## Sc2GaInO6 (Cm): adjusting the biaxial strain in the (001) plane to reach a set mean nearest-neighbour distance

Using VASP 6.6.1 and PBEsol, we search for the biaxial strain in the (001) plane at which Sc2GaInO6 (Cm) reaches a mean nearest-neighbour distance of 2.006 Å within 0.001 Å. Calculations are available only at the following settings: -1.2, 0, +1.2 and +2.4 %.

A first calculation at +1.2 % returns 2.002 Å.

Physics tells us that stretching a crystal usually moves its atoms apart. With the current value too low, the search moves to +2.4 %, which gives 2.006 Å. This is within the tolerance, so the search ends.